### Search over biaxial strain in the (100) plane for a target band gap in SiGeO4 (Cmmm)

The aim here is to find the biaxial strain in the (100) plane at which SiGeO4 (Cmmm) has a band gap of 2.469 eV, within 0.030 eV. The band gap was calculated with PBE in SIESTA. Runs could be performed only at -1, -0.5, 0, +0.5 and +1 %.

The search begins at -0.5 %, with a result of 2.336 eV.

This is too low, and a single run does not show in which direction to move, so a second run was made at 0 %. It gives 2.202 eV.

A straight line through the last two runs reaches the target at about -1.00 %. The nearest available setting is -1 %, which gives 2.471 eV.

This is within the tolerance, so the search is complete.